Using Quantum ESPRESSO and PBE, we search for the biaxial strain in the (0001) plane at which BN (wurtzite) reaches a maximum zone-centre phonon frequency without LO shift of 1089.3 cm⁻¹ within 2.0 cm⁻¹. Calculations are available only at the following settings: 0, +1, +2 and +3 %.

The first run, at 0 %, gives 1114.1 cm⁻¹. Our first choice was an extreme setting, and it produced a value that is too high. Only one side of the range is left to search. Running +1 % gives 1101.6 cm⁻¹. Drawing a straight line through the last two points gives an estimate of about +2.0 %. We run the nearest setting, +2 %, and get 1089.6 cm⁻¹. Since this result is within the tolerance of the target, no further run is needed.